### The pressure at which Y3CF5 (P-62m) reaches the wanted lattice parameter a

The lattice parameter a of Y3CF5 (P-62m) should come to 6.4112 Å, within 0.0090 Å. I searched for the pressure that does this, using PBEsol in SIESTA. The calculations can only be done at 0, 2, 4 and 6 GPa, so those are the values to pick from.

I started at 0 GPa. That gave 6.5001 Å.

So far the value is too high. Since pressure usually shortens the lattice parameters, the next setting should be 4 GPa. It gives 6.3947 Å.

0 GPa and 4 GPa give results on either side of the target. So I went to 2 GPa in between, which gave 6.4411 Å.

Neither 2 GPa nor 4 GPa is within the tolerance, though 6.4112 Å lies between their results. They are neighbours, so nothing is left to try. The nearer one is 4 GPa, at 6.3947 Å. A linear estimate gives about 3.3 GPa.